Adjusting the biaxial strain in the (001) plane until MnFeNi3Pd3 (P-4m2) has the required maximum atomic spin moment

I looked for the biaxial strain in the (001) plane at which the maximum atomic spin moment of MnFeNi3Pd3 (P-4m2) hits 3.615 μB (tolerance 0.005 μB), using PBEsol in VASP. Runs are only available at -4.5, -3, -1.5 and 0 %.

A first run at 0 % gives 3.654 μB.
The value from the first run, at the edge of the available settings, is too high. That leaves one direction only, and -3 % gives 3.578 μB.
Drawing a straight line through the last two results gives about -1.5 %. At -1.5 %, the closest setting, the result is 3.613 μB.
That is within the tolerance, so the search stops here.